Adjusting the effective hole mass of Cs2AgSbCl6 (Fm-3m) by varying the pressure

Here the aim is to adjust the pressure until the effective hole mass of Cs2AgSbCl6 (Fm-3m) comes within 0.005 mₑ of 0.358 mₑ. Each run is a calculation with MS2 in GPAW 26.7.0. These calculations start from crystal structures that had been relaxed with r2SCAN. It should be kept in mind that runs are possible at 0, 2, 4 and 6 GPa and at no other settings.

Our starting point is 0 GPa, which gives 0.403 mₑ.

Since the first run sat at the edge of the available settings and its value was too high, the remaining settings all lie on one side. Of these, 2 GPa is tried next and gives 0.360 mₑ.

The result meets the target of 0.358 mₑ within the tolerance, and no further runs are needed.